# Selecting one of the crystals that contain germanium by its longitudinal speed of sound

Target: a longitudinal speed of sound of 5.53 km/s ± 0.10 km/s. Candidates: 12 crystals that contain germanium. Method: PET-OMat-S, UPET 0.3.1, one candidate per run.

The mean atomic mass of each candidate is already known and is listed below.

<table>
<tr><th>candidate</th><th>structure</th><th>mean atomic mass (u)</th></tr>
<tr><td>Hf3TaSiGe</td><td>Aem2</td><td>136.19</td></tr>
<tr><td>Ca2CuGe</td><td>Amm2</td><td>54.08</td></tr>
<tr><td>Zn2Ge2AsP3</td><td>C2</td><td>55.48</td></tr>
<tr><td>CoIrSiGe</td><td>Pmm2</td><td>87.97</td></tr>
<tr><td>Si4GeSn</td><td>P-1</td><td>50.61</td></tr>
<tr><td>YMgGe</td><td>P6_3/mmc</td><td>61.95</td></tr>
<tr><td>Si2Ge3Sn3</td><td>Fmm2</td><td>78.77</td></tr>
<tr><td>Si4GeC3</td><td>P-43m</td><td>27.63</td></tr>
<tr><td>Si7Ge</td><td>P-43m</td><td>33.65</td></tr>
<tr><td>PdPt5SiGe2</td><td>Amm2</td><td>139.46</td></tr>
<tr><td>FeCoRuGe</td><td>R-3m</td><td>72.12</td></tr>
<tr><td>NbCo6Si2Ge4</td><td>P-6m2</td><td>61.01</td></tr>
</table>

For crystals that contain germanium, previous results show that the longitudinal speed of sound is mostly lower where the mean atomic mass is higher. The next candidate is chosen with this in mind.

The calculation of Si4GeSn, as first candidate, yields 6.06 km/s.

The result exceeds the target. The next candidate therefore has a higher mean atomic mass: YMgGe (61.95 u), which gives 5.02 km/s.

Linear estimate from the last two results: a mean atomic mass of about 56.39 u. The closest candidate left is Zn2Ge2AsP3, at 55.48 u, which gives 5.49 km/s.

The crystal sought has thus been found, and the search is complete.